# Screening crystals of space group Fmm2 that contain arsenic for a target band gap

The aim is to find, among 10 crystals of space group Fmm2 that contain arsenic, one with a band gap of 0.5 eV, to within 0.1 eV. The band gap is calculated with PBE in GPAW, one candidate at a time.

The table sets out the volume per atom of every candidate, as known from earlier calculations.

```json
[
  {"candidate": "Al2GaInSb2As2", "volume per atom (Å³)": 28.08},
  {"candidate": "Al2Ga2SbAs3", "volume per atom (Å³)": 25.24},
  {"candidate": "Al2Ga2AsP3", "volume per atom (Å³)": 21.74},
  {"candidate": "Ni8BiSbAs6", "volume per atom (Å³)": 15.61},
  {"candidate": "Cu3AsP2Cl2", "volume per atom (Å³)": 20.79},
  {"candidate": "Na3VAs2Cl2", "volume per atom (Å³)": 29.60},
  {"candidate": "Al2Ga2Sb3As", "volume per atom (Å³)": 28.33},
  {"candidate": "TaMo3As4", "volume per atom (Å³)": 16.69},
  {"candidate": "AlGaIn2As4", "volume per atom (Å³)": 26.39},
  {"candidate": "Ca2Cd2SbAsI2", "volume per atom (Å³)": 42.24}
]
```

The choice is guided by earlier results for crystals of space group Fmm2 that contain arsenic: where the volume per atom is larger, the band gap is mostly larger too.

Starting with TaMo3As4, the calculated band gap is 0.0 eV.

That is too low. The next candidate has a larger volume per atom: Al2Ga2SbAs3 (25.24 Å³), which gives 0.6 eV.

Al2Ga2SbAs3 meets the target with 0.6 eV, after two runs.